This search targets a volume per atom of 12.68 Å³, within 0.02 Å³, for K2TaNbO6 (P4/mmm), varying the pressure. All runs use PBEsol in VASP. Runs can be performed at 0, 2, 4 and 8 GPa, and at no other setting.

Run 1 is made at 8 GPa and gives 12.22 Å³. It is known that pressure lowers the volume per atom. As the value was too low, the search moved to 4 GPa, and the result was 12.44 Å³. From a straight line through the two latest runs, the target lies at about -0.4 GPa. The nearest setting available is 0 GPa. It gives 12.69 Å³. This lies within the tolerance of the target value, and the search ends here.